Which of 12 crystals of three elements has a Debye temperature of 554 K, within 30 K? We calculate the Debye temperature for one candidate at a time, with PBEsol in VASP. For each candidate, earlier calculations provide the mean nearest-neighbour distance. We list these values below.

\begin{tabular}{lrr}
\hline
candidate & structure & mean nearest-neighbour distance (Å) \\
\hline
FeNiSi4 & P4/mmm & 2.3039 \\
TmInAg2 & Heusler & 2.9835 \\
GaAl3N4 & Pm & 1.8968 \\
LiSc2Rh & Heusler & 2.8083 \\
Al2CO & R3m & 1.9153 \\
B6PN5 & R3 & 1.6103 \\
Nb2AsC & P6\_3/mmc & 2.3229 \\
Li4IBr3 & Pm-3m & 2.7781 \\
KZnSb & P4/nmm & 2.9928 \\
NiSb2O6 & P-31m & 2.0183 \\
Cs3RbF4 & Pm-3m & 2.9430 \\
NaBO2 & I-42d & 1.6907 \\
\hline
\end{tabular}

The choice follows a trend from earlier results for crystals of three elements: a larger mean nearest-neighbour distance mostly comes with a lower Debye temperature. Candidate one is LiSc2Rh. The calculation gives 339 K. Below the target. Next comes Nb2AsC, with a smaller mean nearest-neighbour distance of 2.3229 Å. It gives 556 K. That matches the target of 554 K, and we stop here after two runs.